For Sr2TiPbO6 (Amm2), I searched for the pressure that gives a density of 6.2 g/cm³ within 0.1 g/cm³, using MACE-MPA-0 in MACE 0.3.16. There are no runs outside 0, 3, 6, 9 and 12 GPa, so intermediate settings cannot be checked.

I began at 0 GPa and got 6.0 g/cm³.

The value so far is too low. Since pressure raises the density, the next setting to try is 3 GPa, which gives 6.2 g/cm³.

That is within the tolerance of the target, so the search stops here after two runs.